Which of 12 films that contain silicon has an electron affinity of 3.6 eV, within 0.1 eV? Calculations with PBEsol in the unnamed plane-wave code are run for one candidate at a time. The band gap of every candidate is known from earlier calculations. The following table collects these values.

\begin{tabular}{lrrr}
\hline
candidate & crystal structure & film & band gap (eV) \\
\hline
Cd2SiSnP4(100) & I-4 & 14.4 Å & 0.93 \\
Si7C(010) & Cm & 3.6 Å & 0.69 \\
Lu2Si2O7(110) & C2/m & 5.3 Å & 3.54 \\
Si3Ge(11-20) & R3m & 15.5 Å, H-capped & 0.71 \\
SiS2(110) & I-42d & 7.8 Å & 2.28 \\
Si3SnCl(100) & – & 13 Å, H-capped, Cl at the surface & 0.68 \\
Cs2SiF6(110) & Fm-3m & 9.4 Å & 6.51 \\
Si2Sn(100) & Imma & 8.1 Å, H-capped & 0.66 \\
ThSiO4(110) & – & 13 Å, O at the surface & 4.30 \\
Cu2SiSe3(010) & Cc & 17.4 Å & 0.27 \\
HfSiO4(010) & Cmmm & 6.5 Å & 2.03 \\
Si3Sn(100) & C2/m & 9.9 Å, H-capped & 0.90 \\
\hline
\end{tabular}

Among films that contain silicon, a larger band gap mostly goes with a smaller value of the electron affinity, according to earlier results. The search uses this relation.

For the first candidate, Cu2SiSe3(010), the electron affinity is 4.8 eV. The target lies below this value. The next crystal should have a larger band gap, and SiS2(110), at 2.28 eV, is chosen. Its result is 4.4 eV. A linear estimate based on the two most recent results suggests a band gap of about 6.30 eV. The nearest remaining crystal is Cs2SiF6(110), whose band gap is 6.51 eV. It gives 1.3 eV. The last two results define a straight line that meets the target at a band gap near 3.37 eV. The candidate Lu2Si2O7(110), with 3.54 eV, comes closest. The calculation gives 2.9 eV. The search ends without a match. The results so far and the rule that guided the search put the band gap of the wanted crystal between 2.28 eV and 3.54 eV. None of the untried candidates falls in that range. The closest result was that of Lu2Si2O7(110), at 2.9 eV.